Using PBEsol in GPAW, we calculate the electron affinity of 10 films that contain phosphorus one at a time until one reaches 3.9 eV, within 0.1 eV. The crystal structures had been relaxed beforehand with a different method, PBE.

Earlier calculations provide the band gap for each of the candidates, which we collect in the table below.

| candidate | crystal structure | film | band gap (eV) |
|---|---|---|---|
| GaIn2SbP2(11-20) | P3m1 | 4.3 Å | 1.605 |
| Al4GaAs2P3(100) | Imm2 | 7.9 Å | 1.278 |
| Al10Ga5As9P6(100) | – | 10 Å, P at the surface | 0.788 |
| InBPN(11-20) | R3m | 10.2 Å | 0.230 |
| GaAlP2(11-20) | P3m1 | 7.8 Å | 1.776 |
| AlGaPN(11-20) | R3m | 5.3 Å | 0.620 |
| Ga3SbP2(110) | – | 12 Å, Sb at the surface | 0.193 |
| InBP2(11-20) | R3m | 7.4 Å | 0.552 |
| RuP4(001) | P-1 | 11.7 Å | 0.201 |
| Al2GaInP4(010) | Cm | 7.9 Å | 1.400 |

Earlier results for films that contain phosphorus show that those with a larger band gap mostly have a smaller electron affinity, and we use this to guide the choice of the next candidate.

The first candidate is Al10Ga5As9P6(100), whose electron affinity comes out at 4.6 eV. That is too high, so the next candidate should have a larger band gap: GaAlP2(11-20), with 1.776 eV, which gives 3.9 eV. This crystal satisfies the target of 3.9 eV, which ends the search.